For Sc2TiPbO6 (R32), runs with PBE in VASP search for the pressure that brings the minimum direct gap to 1.848 eV, within 0.010 eV. At settings other than 0, 3, 6 and 9 GPa, no runs can be done.

First run: 9 GPa, giving 1.764 eV.

Starting from an extreme setting gave a value that was too low. That leaves settings on one side only, and 6 GPa comes next, with a result of 1.821 eV.

Since the last step fell short, the next run goes further, to 3 GPa, and gives 1.892 eV.

Outcome: no setting qualifies. The target, 1.848 eV, sits between the results for the adjacent settings 3 GPa and 6 GPa, and both miss the tolerance. Best is 6 GPa, at 1.821 eV. A linear estimate places the target near 4.9 GPa.